Task: among 12 crystals of space group R-3m, find one with an electronic permittivity of 3.0 ± 0.1. Candidates are calculated one by one with PBE in VASP. For reference, the minimum direct gap of each candidate, known from previous calculations, is tabulated here.

```
candidate,minimum direct gap (eV)
CaMgS2,3.52
Ba2TeO,1.55
GaAlN2,2.61
LiAuCl2,1.41
Li4BrCl3,5.07
MgCN2,4.64
LaAgO2,3.16
SrMgBr4,3.13
RbLaCl4,4.04
CaCdF4,4.58
Sr2SeO,2.23
YAgO2,2.17
```

Earlier results for crystals of space group R-3m show that those with a larger minimum direct gap mostly have a lower electronic permittivity. This trend, which holds for crystals of space group R-3m, was used to guide the choice. First run, LiAuCl2: electronic permittivity 4.6. To bring the value down, SrMgBr4 is calculated (minimum direct gap 3.13 eV, larger): 3.7. A straight line through the last two results puts the target at a minimum direct gap of about 4.47 eV. Of those left, CaCdF4 comes nearest (4.58 eV) and gives 2.5. Linear estimate: minimum direct gap about 3.98 eV. The closest remaining candidate is RbLaCl4, at 4.04 eV. Result: 3.0. This matches the target within the tolerance, and the search ends with this crystal.